Worked exercise: searching crystals of four elements for a given effective hole mass

We are given 11 crystals of four elements. We look for one whose effective hole mass equals 3.3 mₑ to within 0.1 mₑ. Each candidate is calculated separately with PBE in VASP 6.6.1.

For each candidate, the minimum direct gap is known from earlier work. We list them here.

\begin{tabular}{lrr}
\hline
candidate & structure & minimum direct gap (eV) \\
\hline
Al2Ga4As3P3 & Cm & 1.0 \\
Li2TaNbO6 & Amm2 & 3.4 \\
Zn8Te3SeS4 & P3m1 & 0.5 \\
AlGa2In2N5 & C222\_1 & 0.7 \\
K2CuBr2Cl & P3m1 & 1.3 \\
ZrHfTi2O8 & Cmm2 & 2.4 \\
Al2GaBAs4 & Pm & 0.4 \\
HfZnTl2S4 & C2/m & 1.4 \\
Al8GaInAs10 & Cm & 1.2 \\
Ba2BiSbO6 & Fm-3m & 2.7 \\
BaLaInO4 & I4mm & 3.4 \\
\hline
\end{tabular}

Earlier results give us a guide for crystals of four elements. The minimum direct gap and the effective hole mass mostly rise together in them. So a larger minimum direct gap points to a larger effective hole mass.

A first calculation for AlGa2In2N5 yields an effective hole mass of 0.3 mₑ. The result falls short of the target. The next candidate should have a larger minimum direct gap. We take Li2TaNbO6, whose minimum direct gap is 3.4 eV, and obtain 3.3 mₑ. The result agrees with the target 3.3 mₑ within the tolerance. The search ends with this crystal after two runs.